Screening films with (001) faces for a target electron affinity

Among 9 films with (001) faces, the aim is an electron affinity of 2.79 eV (tolerance 0.09 eV). Candidates are calculated one by one using r2SCAN in GPAW.

Below, each candidate is given with its mean nearest-neighbour distance from prior calculations.

| candidate | crystal structure | film | mean nearest-neighbour distance (Å) |
|---|---|---|---|
| MgS(001) | rock salt | 10.4 Å | 2.56 |
| PdPtAs4(001) | P2_1/c | 6.0 Å | 2.40 |
| BaSe(001) | rock salt | 16.7 Å | 3.29 |
| CaSe(001) | rock salt | 5.9 Å | 2.92 |
| CaC2(001) | I4/mmm | 12.7 Å | 1.69 |
| PbSe(001) | rock salt | 12.5 Å | 2.85 |
| LiBr(001) | rock salt | 16.5 Å | 2.69 |
| CsI3(001) | Pnma | 5.0 Å | 3.16 |
| AlAs(001) | Pa-3 | 7.0 Å | 2.42 |

The choice of the next candidate follows a trend seen in earlier results for films with (001) faces: a larger mean nearest-neighbour distance mostly accompanies a smaller electron affinity.

Starting with MgS(001), we obtain an electron affinity of 2.20 eV.

Too low: the next candidate needs a smaller mean nearest-neighbour distance. PdPtAs4(001), at 2.40 Å, yields 4.84 eV.

Linear estimation gives a mean nearest-neighbour distance of about 2.52 Å for the target. Among the candidates left, AlAs(001) lies nearest at 2.42 Å, and its result is 3.81 eV.

No remaining candidate has a mean nearest-neighbour distance in the expected range of 2.42 Å to 2.56 Å, a range that follows from the results and the search rule together. The search therefore stops after three runs. The closest result is 2.20 eV, for MgS(001).